# Screening crystals of space group C2 that contain arsenic for a specified band gap

To find a crystal with a band gap of 0.33 eV, within 0.05 eV, among 8 crystals of space group C2 that contain arsenic, the candidates are calculated successively with PBEsol in VASP 6.6.1.

Previous calculations supply the following values of the formation energy for the candidates.

```
candidate,formation energy (eV/atom)
Al2GaIn4As7,-0.27
Co6AsP,-0.24
Al5As2P3,-0.52
MgZnAs2O7,-1.65
Ga5As2P3,-0.37
Al6Sb2As3P,-0.31
In5As2P3,-0.20
B5As2P3,-0.27
```

Among crystals of space group C2 that contain arsenic, a higher formation energy has in earlier results mostly gone together with a smaller band gap. The search draws on this tendency. The first candidate is Co6AsP, for which the band gap comes out as 0.00 eV. To raise the result, the search moves to a lower formation energy, selecting Ga5As2P3 (-0.37 eV/atom). The value obtained is 1.25 eV. Since the value exceeds the target, the next candidate should have a higher formation energy. The choice falls on Al2GaIn4As7 (-0.27 eV/atom), which gives 0.32 eV. This identifies the crystal sought, and the search concludes after three runs.